The search covers 9 crystals that contain arsenic. Target: a Debye temperature of 227.5 K, within 6.0 K. Each run is one LDA calculation in VASP 6.6.1 for one candidate. We already know the mean nearest-neighbour distance of every candidate from earlier calculations. Here they are.

| candidate | mean nearest-neighbour distance (Å) |
|---|---|
| Si3As4 (P-43m) | 2.391 |
| Al3Ga2As5 (R3m) | 2.436 |
| InPt2As (Pmn2_1) | 2.558 |
| Al4Sb2AsP (I-4) | 2.454 |
| Al3In3As5P (P3m1) | 2.472 |
| Al5SbAs2P2 (I-4m2) | 2.427 |
| InAs (zinc blende) | 2.614 |
| Al2AsP (P3m1) | 2.386 |
| Al2SbAs (P-4m2) | 2.519 |

We use a trend from earlier results. In crystals that contain arsenic, the Debye temperature is mostly lower when the mean nearest-neighbour distance is larger.

For Si3As4, the first candidate, the Debye temperature is 376.5 K. This is too high. So the next crystal should have a larger mean nearest-neighbour distance. We take InPt2As, with mean nearest-neighbour distance 2.558 Å. It gives 226.5 K. That matches the target. The search stops here.